# Looking through crystals of space group P4/nmm for a crystal with a given effective electron mass

Which of 11 crystals of space group P4/nmm has an effective electron mass of 0.26 mₑ, within 0.03 mₑ? We calculate the effective electron mass one candidate at a time with optB88-vdW in SIESTA. From earlier calculations we already know the band gap of each candidate:

| candidate | band gap (eV) |
|---|---|
| SrO | 3.2 |
| PbO | 1.4 |
| CaClF | 5.9 |
| CaZnBiF | 0.3 |
| YIO | 3.3 |
| CaMgBiF | 0.8 |
| BaO | 3.4 |
| BiIO | 1.3 |
| SrSnBr4 | 2.2 |
| CdPbPF | 0.7 |
| LaIO | 3.2 |

Among crystals of space group P4/nmm, a larger band gap has mostly gone with a larger effective electron mass in earlier results, which helps us decide what to try.

The first candidate is CaZnBiF, with an effective electron mass of 0.16 mₑ. With the result below the target, the next choice is CdPbPF, which has a larger band gap of 0.7 eV. Its result is 0.25 mₑ. With this result within the tolerance, we have found our crystal after two runs in total.